Here is a search problem. Which of these 10 crystals of space group R-3m has a band gap of 1.933 eV to within 0.200 eV? We answer it with GPAW at the PBE+D3(BJ) level, one candidate after another. Before these calculations, the crystal structures had been relaxed with PBEsol.

We already know the mean atomic mass of every candidate, as listed below.

```
candidate   mean atomic mass (u)
K2BrCl                        48
CuSbS2                        62
NaAg4Sb2                     100
CuSbSe2                       86
SiGe5N8                       36
Cs4Au7Sn2                    165
LiAgSb2F12                    37
Cu3AgO2                       55
InCu3O2                       56
RbKCl2                        49
```

For crystals of space group R-3m, earlier results show the mean atomic mass and the band gap mostly moving in opposite directions, so a higher mean atomic mass suggests a smaller band gap. That guides our choice.

1. We start with Cu3AgO2, which gives 0.731 eV.
2. Being below the target, the result points to a lower mean atomic mass. For LiAgSb2F12 (mean atomic mass 37 u), the calculation gave 1.828 eV.

That is close enough. LiAgSb2F12 gives 1.828 eV, and the target of 1.933 eV is met after two runs.